**Searching crystals of space group I-42m for a target minimum direct gap**

Among 12 crystals of space group I-42m, the one with a minimum direct gap of 0.78 eV, within 0.10 eV, is sought. The minimum direct gap is calculated for one candidate at a time, with PBEsol in VASP. Earlier work provides mean nearest-neighbour distance for each candidate, as listed in the following table.

| candidate | mean nearest-neighbour distance (Å) |
|---|---|
| KMg2InS4 | 2.529 |
| Li2HgSiTe4 | 2.605 |
| ZrHf2TiO8 | 1.972 |
| LaAl2BiO6 | 2.016 |
| ZnCu2SiTe4 | 2.548 |
| Zn2GaAgTe4 | 2.644 |
| CsYSn2O6 | 2.191 |
| BaHfAl2O6 | 2.016 |
| SrZrAl2O6 | 1.978 |
| La2WO6 | 2.064 |
| BaNa2SiSe4 | 2.548 |
| Mg2AlCuS4 | 2.315 |

It has been found for crystals of space group I-42m that, where the mean nearest-neighbour distance is larger, the minimum direct gap is mostly smaller. This guides the search.

The search begins with BaHfAl2O6. It gives 3.40 eV.

The value is too high. The next candidate, Li2HgSiTe4, has a larger mean nearest-neighbour distance (2.605 Å). For it, 0.83 eV is obtained.

With this crystal, the search is complete after two runs.